This brief records a search among 10 crystals that contain molybdenum for a density of 17.96 g/cm³ (tolerance 0.20 g/cm³). Each candidate is calculated in turn with UPET at the PET-OMAD-S level.

The candidates and their mean atomic mass, which is already known, are given below.

<table>
<tr><th>candidate</th><th>structure</th><th>mean atomic mass (u)</th></tr>
<tr><td>ZrMoO5</td><td>Pmn2_1</td><td>38.17</td></tr>
<tr><td>Ru3Mo</td><td>P3m1</td><td>99.79</td></tr>
<tr><td>NbMoN2</td><td>Pnnm</td><td>54.22</td></tr>
<tr><td>HfMoC2</td><td>P-3m1</td><td>74.62</td></tr>
<tr><td>Zr2HfMoSi4</td><td>Pmmm</td><td>71.15</td></tr>
<tr><td>ZrTiMoN3</td><td>I4mm</td><td>46.18</td></tr>
<tr><td>TaW6Mo</td><td>P2/m</td><td>172.49</td></tr>
<tr><td>TaMoSnC</td><td>Pmm2</td><td>101.91</td></tr>
<tr><td>Ru2Mo</td><td>cubic Laves</td><td>99.36</td></tr>
<tr><td>MoSiN2</td><td>P4/mmm</td><td>38.01</td></tr>
</table>

The selection is guided by a trend seen in earlier results for crystals that contain molybdenum: those with a higher mean atomic mass tend to have a higher density.

Calculation begins with MoSiN2, which gives 6.60 g/cm³. Being too low, the last result points to a higher mean atomic mass. TaW6Mo, with 172.49 u, is calculated next and gives 18.06 g/cm³. This is the crystal that was sought, and the search ends here.